At which biaxial strain in the (100) plane does the mean nearest-neighbour distance of BaCaZrHfO6 (I-4) reach 2.174 Å, within 0.001 Å? We answer this with r2SCAN calculations in VASP. The available settings are -1, -0.5, 0, +0.5 and +1 %. Runs at any other setting are not possible.

Our first calculation is at 0 %. It yields 2.187 Å.

From physics we know that stretching a crystal usually moves its atoms apart. The current value is too high, so we move to -0.5 %. The result is 2.181 Å.

The linear estimate from the last two runs is about -1.08 %. The closest setting we can use is -1 %. There the result is 2.174 Å.

The result lies within the tolerance of the target value. We stop.